This search targets a band gap of 3.297 eV (within 0.010 eV) for Li2S (antifluorite), varying the pressure. All runs use PBE in GPAW 26.7.0. Runs can be performed at 0, 3, 6 and 12 GPa, but not at any intermediate setting.

At 0 GPa, the first result is 3.395 eV. The first run used an end setting of the range and gave a value that is too high, so only settings on one side remain. We therefore continue with 3 GPa, which gives 3.349 eV. A straight line through the last two runs reaches the target at about 6.4 GPa. The nearest available setting, 6 GPa, gives 3.300 eV. This matches the target of 3.297 eV within the tolerance, so the search ends.